Search across 12 crystals of space group P2 that contain oxygen. Target lattice parameter b: 4.39 Å ± 0.05 Å. Each candidate is run with PBEsol in the unnamed code.

Mean atomic mass, already available, per candidate:

```
candidate  mean atomic mass (u)
SiGeO4                    27.45
HfSiSn2O8                 47.67
SiGeSn2O8                 38.84
Hf2TiSiO8                 46.74
GeCO4                     24.77
TaNbBi2O8                 68.32
MgZrTa2O8                 50.45
HfSiO4                    45.10
Na6WSnO8                  35.53
ZrTi3O8                   30.23
SiCO4                     17.35
MgTa2SiO8                 45.19
```

Among crystals of space group P2 that contain oxygen, earlier results link a higher mean atomic mass to a larger lattice parameter b in most cases. The search uses this to pick the next candidate.

1. Starting point HfSiSn2O8, result 5.57 Å.
2. The result is above target, so SiCO4, with a lower mean atomic mass of 17.35 u, is next. It gives 4.38 Å.

Match found after two runs: this is the crystal that was sought.